Screening crystals of three elements by minimum direct gap

Which of 9 crystals of three elements has a minimum direct gap of 4.5 eV, within 0.1 eV? The minimum direct gap is calculated with HSE06@PBE in GPAW 26.7.0, one candidate at a time. All calculations use structures previously relaxed with rev-vdW-DF2. The table lists the known mean atomic mass of each candidate.

```
candidate  structure  mean atomic mass (u)
HfPtS4          P2/m                 83.64
Sn3SO6          Cmcm                 48.42
Mo4Se7S           Pm                 80.72
Na2ICl          Amm2                 52.08
Ga4TeSe3      P6_3mc                 80.43
AlB7N8          Amm2                 13.42
SrSnF4        P4/nmm                 47.05
SnIBr           P3m1                108.50
Zn2GeSe3        P3m1                 73.38
```

For crystals of three elements, earlier results show mean atomic mass and minimum direct gap mostly moving in opposite directions. A higher mean atomic mass therefore points to a smaller minimum direct gap.

The search starts with SnIBr, which gives 2.5 eV. Too low, so the search moves to a lower mean atomic mass and takes Zn2GeSe3 (73.38 u), which yields 1.9 eV. The value of Zn2GeSe3 went the wrong way, so the mean atomic mass does not settle the result on its own. The search continues. A lower mean atomic mass should raise the result, so SrSnF4 (47.05 u) follows and gives 4.5 eV. The target is met by SrSnF4, at 4.5 eV, after three runs.